Search for the strain along [100] under uniaxial stress that gives GeSn (Pmma) a target transverse strain

Target: a transverse strain of 0.49 % for GeSn (Pmma), within 0.05 %, reached by adjusting the strain along [100] under uniaxial stress. Each run is a PBEsol calculation in VASP. Only the settings -1.6, -0.8, +0.8 and +1.6 % can be used for runs.

A first run at +0.8 % gives -0.21 %. So far the result is too low. It is known that a crystal that is stretched in one direction usually shrinks across it. The next setting was therefore -1.6 %, which gave 0.51 %. The target of 0.49 % is met within the tolerance. The search is complete after two runs. Interpolation between runs puts exactly 0.49 % at about -1.533 %.